Using PBE in the unnamed code, we look for the biaxial strain in the (0001) plane at which the in-plane stress of CoNiRuSi6 (P3m1) comes to -1.512 GPa, with a tolerance of 0.300 GPa. Only the settings -1.5, -0.75, +0.75 and +1.5 % are open to us for calculations.

We start at +0.75 % and obtain 1.729 GPa. The current value is too high, and more stretching needs more tensile stress. The next setting is therefore -1.5 %. It returns -2.999 GPa. The last two runs suggest, by a straight line, that the target lies at about -0.79 %. We therefore run at -0.75 %, the closest available choice, and get -1.565 GPa. This lies within the tolerance of the target, so the search ends after three runs.